### Setting the median optical transition energy of AlAg2BS4 (I-4) by varying the share of Ag replaced by Na

We determine the share of Ag replaced by Na at which AlAg2BS4 (I-4) has a median optical transition energy of 7.14 eV. The tolerance is 0.03 eV. Calculations use PBEsol (shifted to the HSE06 gap) as implemented in VASP 6.6.1. Calculations are available only at 0, 25, 50, 75 and 100 %.

At 100 %, the first calculation yields 7.68 eV.

A value that is too high results from the first, extreme setting. Only the settings on one side stay in play. 50 % follows and gives 7.48 eV.

The last step approached the target without reaching it. We push on to 25 % and obtain 7.28 eV.

We draw a straight line through the last two results. It reaches the target at about 7 %. At 0 %, the nearest option, we obtain 7.15 eV.

It matches 7.14 eV within the tolerance. The search ends after four runs.